At which strain along [1-100] under uniaxial stress does the transverse strain of Si3GeSnC3 (P3m1) come to 0.199 %, within 0.020 %? This is found out here by a series of calculations with PBEsol, carried out in VASP. The choice of settings is limited, since a run can be set up only at -1, -0.5, +0.5 and +1 %.

The search is started at +1 %, where −0.255 % is obtained. So far the result is too low. It is known that a crystal that is stretched in one direction usually shrinks across it. Accordingly, −0.5 % is tried next, and 0.110 % is obtained. The next setting is found with a straight line through the last two runs, which meets the target at about −0.87 %. At −1 %, the nearest setting available, a value of 0.213 % is obtained. The required accuracy has been reached, and the search is finished with three runs.